Which of the crystals of space group C2/m has the wanted band gap

Which of 14 crystals of space group C2/m has a band gap of 1.80 eV, within 0.20 eV? We answer this by calculating the band gap with PBEsol in ABINIT, one candidate after the other. The following table gives the mean nearest-neighbour distance for each candidate, as obtained in earlier calculations.

```
candidate,mean nearest-neighbour distance (Å)
TaNbMo2,2.744
TiNbMo2,2.697
GaAl3N4,1.905
HfTiGe2O8,1.925
ZrTiO4,1.959
Sc2Si2O7,1.711
ScAlInN3,2.150
Ta2SO4,1.964
Sc2Ti2O7,1.867
TaAlO4,1.862
HfO2,1.981
Sc2GaInN4,2.192
Sr6Si2SO,2.690
BaMg2BiAs,2.894
```

In earlier results for crystals of space group C2/m, the band gap has mostly been smaller where the mean nearest-neighbour distance is larger, so the mean nearest-neighbour distance serves as a guide for picking candidates.

For the first candidate, GaAl3N4, the calculation gives 2.74 eV.

The result is above the target. We move to a crystal with a larger mean nearest-neighbour distance, ScAlInN3 at 2.150 Å, and obtain 1.86 eV.

Its result is within the tolerance, so the search stops here with this crystal as the answer.